## TaMn3Zn4 (Cmmm): finding the biaxial strain in the (100) plane that gives the wanted volume per atom

The task is to find the biaxial strain in the (100) plane that brings the volume per atom of TaMn3Zn4 (Cmmm) to 13.50 Å³, within 0.01 Å³. Calculations with PBEsol in GPAW 26.7.0 answer it. We restrict the search to -1.5, -0.75, 0, +0.75 and +1.5 %, since the setup allows runs at these settings only.

At 0 %, the first calculation yields 13.45 Å³. The result so far is too low. Since stretching a crystal usually gives it more volume, the search moves to +1.5 %, which gives 13.51 Å³. This is within the tolerance, so the search ends. If we interpolate between the runs, exactly 13.50 Å³ falls at about +1.250 %.